This search looks for a density of 5.869 g/cm³, within 0.200 g/cm³, among 10 crystals that contain copper, calculating one candidate at a time with r2SCAN in VASP. Known mean atomic masses of the candidates:

```
candidate,mean atomic mass (u)
GaCuS2 (P4/mmm),49.35
CuAgSn (R3m),96.71
VCuO4 (Imma),29.75
CdCu2GeS4 (P1),55.05
Ni3Cu3Sn2 (Pmm2),75.52
SrMnCuAs2 (I-4m2),71.19
CsCu2Br3 (Cmcm),83.29
InCuSe2 (I4_1/amd),84.08
CsNa2CuSe2 (P4mm),66.73
Cu2Pt (I4/mmm),107.39
```

The choice draws on earlier results for crystals that contain copper: there, a higher mean atomic mass usually comes with a higher density.

1. The first candidate is Cu2Pt, with a density of 13.930 g/cm³.
2. Above the target. Next is GaCuS2, whose mean atomic mass is lower at 49.35 u, giving 5.229 g/cm³.
3. By a linear estimate from the last two results, the target lies near a mean atomic mass of 53.62 u. The closest candidate left is CdCu2GeS4 (55.05 u), which yields 4.609 g/cm³.
4. Against the rule of thumb, CdCu2GeS4 lands further from the target. The mean atomic mass alone does not decide the outcome, and the search continues. Since the result lies below the target, SrMnCuAs2 comes next, with a higher mean atomic mass of 71.19 u. Its value is 5.731 g/cm³.

This crystal is the one sought, and the search ends.